Searching among crystals of space group I4/mmm that contain carbon for a wanted formation energy

Among 12 crystals of space group I4/mmm that contain carbon, one with a formation energy of -0.595 eV/atom is wanted. Results within 0.030 eV/atom count as a match. The formation energy comes from PBE calculations in GPAW, done for one candidate after another.

We begin with known values. The following table gives the mean nearest-neighbour distance of each candidate from earlier calculations.

```
candidate  mean nearest-neighbour distance (Å)
YNi2B2C                                 1.8608
CaC2                                    1.6970
TaNb2C3                                 2.2253
HfTi2C3                                 2.1556
Ta2MoC3                                 2.1932
YAg2B2C                                 1.9650
LaC2                                    1.7434
Li2YB2C                                 1.9408
Hf2WC3                                  2.2285
BaC2                                    1.8406
MoC2                                    1.6706
Ta2WC3                                  2.2097
```

The choice of candidate follows earlier results. For crystals of space group I4/mmm that contain carbon, the formation energy mostly falls as the mean nearest-neighbour distance rises.

For the first run, I chose CaC2. Its calculated formation energy is -0.067 eV/atom.

This is too high. The next choice is YAg2B2C, which has a larger mean nearest-neighbour distance of 1.9650 Å. Its result is -0.086 eV/atom.

This result is too high. So the next candidate should have a larger mean nearest-neighbour distance. I chose Ta2WC3, with a mean nearest-neighbour distance of 2.2097 Å. It gives -0.365 eV/atom.

The last result is above the target. So I looked for a larger mean nearest-neighbour distance. Hf2WC3 has a mean nearest-neighbour distance of 2.2285 Å and gives -0.592 eV/atom.

The result lies within the tolerance. This crystal is the answer, found after four runs.